Finding a target band gap among crystals that contain aluminium

Sought here is a crystal among 9 crystals that contain aluminium with a band gap of 6.3 eV, within 0.2 eV. Values come from G0W0@HSE06 in VASP, one candidate at a time. Before the calculations, each structure was relaxed with r2SCAN. Already known for every candidate is its mean atomic mass, given here.

```json
[
  {"candidate": "AlGa3Te2S4", "structure": "Cm", "mean atomic mass (u)": 62},
  {"candidate": "AlGaTeS2", "structure": "Cc", "mean atomic mass (u)": 58},
  {"candidate": "Al3As2N", "structure": "I-4m2", "mean atomic mass (u)": 41},
  {"candidate": "LaAlO3", "structure": "R-3c", "mean atomic mass (u)": 43},
  {"candidate": "LaAl2BiO6", "structure": "P4/mmm", "mean atomic mass (u)": 50},
  {"candidate": "AlN", "structure": "wurtzite", "mean atomic mass (u)": 20},
  {"candidate": "Al2TeSe4", "structure": "I4/m", "mean atomic mass (u)": 71},
  {"candidate": "AlGaIn2Te4", "structure": "I-42m", "mean atomic mass (u)": 105},
  {"candidate": "GaAl3N4", "structure": "P6_3mc", "mean atomic mass (u)": 26}
]
```

Earlier results for crystals that contain aluminium show that those with a higher mean atomic mass mostly have a smaller band gap. This guides the choice.

Starting with LaAlO3 gives 5.7 eV. Below target, so the search moves to a lower mean atomic mass: Al3As2N at 41 u gives 1.3 eV. Against expectation, Al3As2N lands further from the target. Clearly mean atomic mass alone does not decide, and the search continues. Since the result falls short of the target, AlN follows, with a lower mean atomic mass of 20 u, and yields 6.3 eV. The search ends here, after three runs: this crystal meets the target, 6.3 eV.